The goal is a maximum zone-centre phonon frequency without LO shift of 550.3 cm⁻¹ for Sc2InN3 (I4/mmm), give or take 0.4 cm⁻¹. The question is what biaxial strain in the (001) plane gets there. We use PBE calculations in VASP 6.6.1 to find out. Runs were possible at a fixed set of settings only. These were -1.5, -1, -0.5 and 0 %.

At 0 %, the calculation gives 559.0 cm⁻¹. A value that is too high at an end of the range leaves just one direction to go. So the search moves to −1 %. This run gives 553.4 cm⁻¹. Fitting a straight line to the last two runs gives about −1.55 %. So the next run is at −1.5 %. It gives 550.4 cm⁻¹. This is close enough to the target of 550.3 cm⁻¹. The search stops after three runs.